Which pressure gives Lu2Si2O7 (C2/m) a density of 6.2 g/cm³, within 0.1 g/cm³? Calculations with r2SCAN-L in VASP will tell us. Before guessing, remember that the setting can only be 0, 4, 8, 12 and 16 GPa, because those are the runs we are able to do.

Starting with 8 GPa, the result is 6.5 g/cm³. With the value too high, and given that pressure raises the density, the next setting to try is 4 GPa. It gives 6.4 g/cm³. A straight line through the last two runs hits the target at about -4.0 GPa. The nearest available setting is 0 GPa, and there we get 6.2 g/cm³. And that does it. At 0 GPa the value is 6.2 g/cm³, close enough to 6.2 g/cm³, and it took three runs.